### Search among crystals that contain tellurium for a target band gap

Among 12 crystals that contain tellurium, a crystal with a band gap of 2.628 eV, within 0.080 eV, is sought. Each band gap comes from an mBJ calculation in VASP, done one candidate after another. Relaxation of the structures had been done with HSE06 in advance.

For every candidate, the mean atomic mass is known in advance:

```
candidate       structure  mean atomic mass (u)
GeTe2            P4_12_12                   109
Pb2TeSe            P4/mmm                   155
Ag2HgSiTe3Se           Cm                   113
AlAgTe2             I-42d                    98
Mg5TeSe2S2             Cm                    47
GaInAg2TeSe3           P1                    96
BeTe          zinc blende                    68
PbTe            rock salt                   167
GePb3Te4              R3m                   151
In6TeSe2S12          I4/m                    65
Mg5TeSe4             I4/m                    57
Mg5TeS4              I4/m                    38
```

Among crystals that contain tellurium, a higher mean atomic mass has mostly gone with a smaller band gap in earlier results. The search uses this as a guide.

The first candidate is AlAgTe2, with a band gap of 2.020 eV.

Since the result is too low, BeTe is chosen for its lower mean atomic mass (68 u). It gives 2.667 eV.

This matches the target of 2.628 eV within the tolerance, and after two runs the crystal sought has been found.